**Screening films with (100) faces that contain silver by density of states near the Fermi level**

I searched 13 films with (100) faces that contain silver for a density of states near the Fermi level of 0.57 states/eV per atom, allowing 0.03 states/eV per atom either way, calculating one candidate at a time with PBE in GPAW. The table below lists the mean nearest-neighbour distance of each candidate, taken from earlier calculations.

<table>
<tr><th>candidate</th><th>crystal structure</th><th>film</th><th>mean nearest-neighbour distance (Å)</th></tr>
<tr><td>Hf4InAg(100)</td><td>C2/m</td><td>11.6 Å</td><td>2.992</td></tr>
<tr><td>Cu2AgSn(100)</td><td>P2_1/m</td><td>10.0 Å</td><td>2.646</td></tr>
<tr><td>ScAgHg(100)</td><td>–</td><td>7 Å, Hg at the surface</td><td>2.910</td></tr>
<tr><td>SrCoAgAs2(100)</td><td>P4/nmm</td><td>6.5 Å</td><td>2.583</td></tr>
<tr><td>CaYAgGe(100)</td><td>C2/m</td><td>16.6 Å</td><td>2.886</td></tr>
<tr><td>TiAg(100)</td><td>P4/nmm</td><td>5.8 Å</td><td>2.772</td></tr>
<tr><td>Ti3Al10Ag2(100)</td><td>–</td><td>11 Å, Ag at the surface</td><td>2.680</td></tr>
<tr><td>ScAgAu(100)</td><td>–</td><td>7 Å, Au at the surface</td><td>2.803</td></tr>
<tr><td>Co2Cu4Ag(100)</td><td>C2/m</td><td>5.3 Å</td><td>2.475</td></tr>
<tr><td>In4CuAg(100)</td><td>I422</td><td>10.3 Å</td><td>2.774</td></tr>
<tr><td>ScAg2(100)</td><td>–</td><td>7 Å, Ag at the surface</td><td>2.850</td></tr>
<tr><td>CaAg(100)</td><td>Cmcm</td><td>8.2 Å</td><td>2.984</td></tr>
<tr><td>AgTe2Se(100)</td><td>I4/mmm</td><td>5.8 Å</td><td>2.727</td></tr>
</table>

Earlier results show that, among films with (100) faces that contain silver, a larger mean nearest-neighbour distance mostly goes with a higher density of states near the Fermi level. This guided which candidate I tried next.

First I calculated CaYAgGe(100) and got 0.63 states/eV per atom.

The result was above the target, so the next run was ScAgAu(100), with its smaller mean nearest-neighbour distance of 2.803 Å. It gave 0.77 states/eV per atom.

Against the rule of thumb, ScAgAu(100) took the value further from the target. The mean nearest-neighbour distance evidently does not decide everything, but I continued the search. To bring the value down, I turned to a crystal with a smaller mean nearest-neighbour distance. That was Ti3Al10Ag2(100), at 2.680 Å, which gave 0.59 states/eV per atom.

Since this result is within the tolerance, I stopped here. This is the crystal the search was for.